Locating the strain along [0001] under uniaxial stress at which ScNi6AsP3 (P-6m2) attains a required volume per atom

This section describes a search for the strain along [0001] under uniaxial stress at which the calculated volume per atom of ScNi6AsP3 (P-6m2) equals 12.45 Å³ within 0.01 Å³. All runs used rev-vdW-DF2 as implemented in VASP 6.6.1. Runs are available at -2.4, -1.2, 0, +1.2 and +2.4 % and at no other settings.

At +2.4 %, the calculated value is 12.51 Å³. The current value is too high. As stretching a crystal usually gives it more volume, the appropriate next setting is 0 %, and this yields 12.40 Å³. A linear estimate based on the last two points places the target near +1.1 %. We therefore ran at +1.2 %, the closest setting available, and obtained 12.45 Å³. This meets the target within the tolerance, and the search is therefore complete.